# Tuning the minimum direct gap of InB7N8 (Cmm2) through the pressure

Using rev-vdW-DF2 in Quantum ESPRESSO, we search for the pressure that gives InB7N8 (Cmm2) a minimum direct gap of 2.611 eV, within 0.004 eV. At settings other than 0, 2, 4 and 8 GPa, no runs could be done.

Starting at 0 GPa gives a value of 2.645 eV. With the first run at the limit of the range and its value too high, only the settings on the far side were left to try. 2 GPa came next and gave 2.610 eV.

This is within the tolerance, so the search ended after two runs. Exactly 2.611 eV would lie at about 1.94 GPa, based on interpolation between the runs.